**Search over share of Ga replaced by Sc for a specified density of AlGa3O6 (R3)**

We require the share of Ga replaced by Sc that brings the density of AlGa3O6 (R3) to 5.168 g/cm³ (tolerance 0.090 g/cm³). Runs were made with VASP 6.6.1 at the PBEsol level. Only the settings 0, 33.3, 66.7 and 100 % are available for calculation.

A first calculation at 0 % yields 5.849 g/cm³. Because the first setting was at the edge of the range and its value was too high, the remaining settings all lie in one direction. 66.7 % follows and returns 4.600 g/cm³.

Drawing a straight line through the two most recent results puts the target near 36 %. At 33.3 %, the closest available setting, the result is 5.181 g/cm³. The value falls within tolerance, which concludes the search after three runs.